Thickness of a film with (110) faces needed for a chosen mean nearest-neighbour distance in NaBr (rock salt)

Target: a mean nearest-neighbour distance of 2.8589 Å for NaBr (rock salt), within 0.0060 Å. Setting: thickness of a film with (110) faces. Method: PBEsol in GPAW. Runs can be done only at 4.2, 8.4, 12.5 and 16.7 Å, and at no other settings.

First up is 16.7 Å, giving 2.9114 Å. Run one used an extreme setting, and its value was too high. That leaves settings on one side only, and 8.4 Å comes next, giving 2.8596 Å. This result is within tolerance, and the search is done.